At which biaxial strain in the (001) plane does the minimum direct gap of Cs3RbCl4 (Cmmm) reach 4.85 eV, within 0.01 eV? I answer this with PBE calculations in VASP 6.6.1. I can only run the calculations at -1, 0, +1 and +2 %, so the answer must be picked from these settings.

Starting at 0 %, I obtain 4.93 eV. Too high, but from one point I do not know which way to move. A second run at +2 % gives 4.74 eV. A straight line through the last two runs reaches the target at about +0.8 %. The nearest setting available is +1 %, and it gives 4.84 eV. The result lies within the tolerance, so I am done after three runs.